The goal is to find, among 11 crystals of space group Aem2, one with a density of 5.37 g/cm³ ± 0.06 g/cm³. Each candidate is calculated with PET-OMat-S in UPET 0.3.1. The table below lists the known mean atomic mass for every candidate.

| candidate | mean atomic mass (u) |
|---|---|
| Al2Ga2SbAs2P | 62.0 |
| GaCuTeS | 73.2 |
| AlGa3SbAsP2 | 61.8 |
| LiGaTeS | 59.1 |
| CdAg2SiTe4 | 108.3 |
| CdAg2SnTe2Se2 | 107.5 |
| CdAg2SnSe4 | 95.3 |
| GaAgTeS | 84.3 |
| ZnGa2Te4 | 102.2 |
| GaAuTeS | 106.6 |
| ZnIn2S4 | 60.5 |

Previous results for crystals of space group Aem2 show mean atomic mass and density rising together in most cases, with a higher mean atomic mass usually paired with a higher density. This guides the selection.

First, LiGaTeS is calculated, giving a density of 3.85 g/cm³.

The value falls short. CdAg2SnSe4, with a higher mean atomic mass of 95.3 u, is tried next and gives 5.39 g/cm³.

CdAg2SnSe4 meets the target of 5.37 g/cm³ with 5.39 g/cm³, after two runs.